My goal was to find, among 10 crystals that contain arsenic, one whose band gap comes to 0.592 eV within 0.060 eV. I ran BLYP+D3 calculations in SIESTA for one candidate at a time. Earlier calculations give the volume per atom for each candidate, as follows:

```
candidate,volume per atom (Å³)
GaInAs2 (P3m1),27.111
Al3Sb2As (P3m1),28.498
Al2GaAsP2 (I-4m2),22.186
NaLaMg4As4 (P2/m),23.703
ZnAs (Pbca),20.352
Al2GaAs2P (Cm),23.146
Al2GaSb2As (I-4m2),28.437
Ga4Sb3As (Cm),29.177
AlIn3As4 (Cm),28.425
MgGeAs2 (Pna2_1),25.249
```

Among crystals that contain arsenic, a larger volume per atom has mostly gone with a smaller band gap in earlier results. I let that steer which candidate to try. First up was Ga4Sb3As, at 0.000 eV. That was too low. I tried GaInAs2 next, with a volume per atom of 27.111 Å³, which is smaller, and found 0.000 eV. Too low. Next I took NaLaMg4As4, whose volume per atom is smaller (23.703 Å³), and got 1.013 eV. Joining the last two results with a straight line, I expected the target at a volume per atom of roughly 25.119 Å³. So I took MgGeAs2 (25.249 Å³) and got 0.618 eV. So this is the crystal I was looking for, and I stopped after four runs.